The target is a density of 7.57 g/cm³ ± 0.01 g/cm³ for HfPtSe2S2 (P3m1). The strain along [1-100] under uniaxial stress is varied, and each setting is evaluated with PBE+D3(BJ) in VASP. No settings other than -1, 0, +1 and +2 % are accessible in the calculations.

At 0 %, the first calculation yielded 7.61 g/cm³.

It is known that stretching a crystal usually lowers its density. Because the current value is too high, +1 % was chosen next, and it yielded 7.57 g/cm³. With this result inside the tolerance, the search was concluded after two runs.